The strain along [001] under uniaxial stress is varied until the band gap of WMoO6 (Cmm2) lies within 0.03 eV of 1.01 eV. The band gap is obtained with PBE in VASP. Only the settings -3, -1.5, 0, +1.5 and +3 % are available for calculation.

Starting at −1.5 %, the result is 1.34 eV. This value is too high. One run does not show which way to move, so a second run is made at +1.5 %. It gives 1.01 eV. This result matches the target of 1.01 eV within the tolerance. The search ends here, after two runs.